Which of these 9 films that contain boron has an electron affinity of 3.126 eV, within 0.090 eV? The electron affinity is calculated for one candidate at a time with PBE in the unnamed plane-wave code.

Here is the band gap of each candidate, from earlier calculations.

```
candidate         crystal structure                     film  band gap (eV)
RbBH4(001)                    F-43m                   13.9 Å          5.628
BN(11-20)                  wurtzite                    6.4 Å          3.612
AlBN2(010)                        –  10 Å, Al at the surface          2.132
BAs(110)                zinc blende                    8.5 Å          0.466
InB3Sb2P2(11-20)                R3m                    3.7 Å          0.953
AlGaB2N4(010)                     –  10 Å, Ga at the surface          1.562
AlGaBAs3(11-20)                P3m1                    7.7 Å          0.804
Al2BN3(100)                  Cmc2_1                   13.4 Å          2.866
GaBP2(11-20)                   P3m1                    8.8 Å          0.634
```

For films that contain boron, the band gap and the electron affinity have mostly moved in opposite directions in earlier results. So we pick candidates with that in mind.

First up is RbBH4(001), with an electron affinity of 0.924 eV. That is below the target. A crystal with a smaller band gap should help, so Al2BN3(100) (2.866 eV) is next, giving 2.049 eV. Since the result is too low, we turn to AlGaB2N4(010), which has a smaller band gap (1.562 eV). It gives 3.566 eV. Drawing a straight line through the last two results, the target should lie near a band gap of 1.940 eV. The closest remaining candidate is AlBN2(010) (2.132 eV), which gave 3.096 eV. This crystal meets the target, and we stop.